This example shows how to search for the share of Al replaced by In that brings the mean nearest-neighbour distance of Al2AsN (P3m1) to 2.057 Å, within 0.010 Å. Each run is a MACE-MPA-0 calculation in MACE. Runs are possible at 0, 25, 50, 75 and 100 %, and at no other settings in between or beyond these.

Starting at 100 %, we obtain 2.313 Å.

Our first run sat at one end of the range of settings, and the value it gave was too high. The only way forward is towards the other end, so we try 75 % next and obtain 2.281 Å.

We are getting closer, but not yet there. Going further, to 50 %, gives 2.115 Å.

We moved in the right direction, but not by enough. The next run is further on, at 25 %, and gives 2.081 Å.

The last two runs define a straight line, which crosses the target near 7 %. The closest setting on offer is 0 %. It gives 2.051 Å.

The result is close enough to the target value of 2.057 Å, so no further runs are needed.